Searching crystals that contain aluminium for a given transverse speed of sound

Which of 11 crystals that contain aluminium has a transverse speed of sound of 1.841 km/s, within 0.090 km/s? The transverse speed of sound was calculated for one candidate at a time with SevenNet-l3i5 in SevenNet. The mean nearest-neighbour distance of each candidate is known from earlier calculations and is listed in the table below.

```
candidate       structure  mean nearest-neighbour distance (Å)
Y6Al2O              Fm-3m                               2.5799
NbAlO4             I4_1/a                               1.8351
ScAlGa2O6              R3                               1.9417
Ga3AlN4              C2/m                               2.0829
Mg3AlGaO6             R3m                               1.9565
Ba2AlAs              Amm2                               3.0935
AlTlSeS               R3m                               2.6796
Sc4Al3GaIn2N10         Cm                               2.1656
AlGaIn4As5P            Cm                               2.5587
Al6CoNi3Ru2          Cmmm                               2.5153
Ti3AlN2          P6_3/mmc                               2.2117
```

For crystals that contain aluminium, earlier results indicate that the transverse speed of sound is mostly lower where the mean nearest-neighbour distance is larger. The choice of candidates follows this tendency. The first candidate is Al6CoNi3Ru2, whose transverse speed of sound comes out as 2.922 km/s. As the result exceeds the target, the search moves to a larger mean nearest-neighbour distance. The next candidate, Ba2AlAs (3.0935 Å), yields 1.798 km/s. This crystal meets the target within the tolerance and is the one sought.